Screening crystals of three elements for a chosen transverse speed of sound

Among 15 crystals of three elements, we look for one whose transverse speed of sound equals 2.75 km/s to within 0.08 km/s. The transverse speed of sound is calculated with PBEsol in the unnamed plane-wave code, one candidate after another.

From earlier calculations we already know the volume per atom of each candidate, as listed in the following table.

```
candidate,structure,volume per atom (Å³)
AuPdSn4,P4/mmm,23.50
TiAl5Ru6,Cmmm,13.34
MnFe2Pt5,I4/mmm,14.08
TiMo2N,P4/nmm,12.53
Sr5TeSe4,I4/m,31.01
MnZnGe,P4/nmm,14.08
Ti3Ta3Si4,Amm2,15.07
ZrHfC2,P4/mmm,12.47
Al2CdTe4,P-42m,31.65
KInSe2,R-3m,26.80
ZnGeAs2,I-42d,22.36
CdNi3N,Pm-3m,10.95
CdPbO3,R-3,13.95
PdPtSi2,Pmn2_1,14.71
Ta2Si3Ge,P4mm,14.76
```

Our choice is guided by earlier results for crystals of three elements, in which a larger volume per atom mostly went along with a lower transverse speed of sound.

For the first candidate, ZrHfC2, the transverse speed of sound comes to 4.28 km/s. Since the result is too high, AuPdSn4 comes next. Its volume per atom of 23.50 Å³ is larger. The calculation gives 0.97 km/s. As the last result is too low, we pick TiMo2N, whose volume per atom of 12.53 Å³ is smaller, and find 3.88 km/s. The straight line through the two most recent results reaches the target at a volume per atom of about 16.79 Å³. Choosing the nearest remaining crystal, Ti3Ta3Si4 with 15.07 Å³, we find 3.72 km/s. This is too high, so a crystal with a larger volume per atom is chosen next: ZnGeAs2, with a volume per atom of 22.36 Å³. It gives 2.74 km/s. With this result inside the tolerance, we have found the crystal we were looking for.